Here I look among 14 films with (100) faces for one with an ionisation energy of 5.05 eV within 0.10 eV, calculating each candidate in turn with rev-vdW-DF2 in CP2K 2026.2. I did not relax the structures again, as this had been done beforehand with PBEsol.

The table below shows the band gap for every candidate, taken from earlier calculations.

```
candidate,crystal structure,film,band gap (eV)
CsCSN(100),Pnma,7.9 Å,3.724
MgScSe2I(100),I-4m2,8.5 Å,0.747
PbBrF(100),P4/nmm,6.2 Å,2.561
LiBiTeSe(100),Pmn2_1,6.7 Å,0.648
SiGe(100),Iba2,"6.8 Å, H-capped",0.605
Cu2GeTe3(100),Imm2,4.3 Å,0.474
BaAl2Te4(100),I422,16.9 Å,1.656
Ba2Cu2O3(100),–,"13 Å, Ba at the surface",1.742
In5As4P(100),I-4,19.1 Å,0.553
SrTiO3(100),I4/mcm,8.2 Å,2.446
ZrHfO4(100),Pmmn,5.4 Å,2.467
BaCu2PbO3(100),–,"13 Å, Pb at the surface",1.049
ZnSb2O6(100),P4_2/mnm,9.4 Å,1.375
BaCu2S2(100),I4/mmm,7.7 Å,0.424
```

I choose using a trend from earlier results for films with (100) faces: where the band gap is larger, the ionisation energy is mostly higher as well.

My first choice is BaCu2S2(100), which gives 3.92 eV. Since that falls short, I pick ZnSb2O6(100), with the larger band gap of 1.375 eV. Its result is 8.41 eV. A straight line through the last two results puts the target at a band gap of about 0.663 eV. Of the crystals left, LiBiTeSe(100) comes nearest (0.648 eV), and it gives 5.06 eV. This crystal meets the requirement, and the search ends.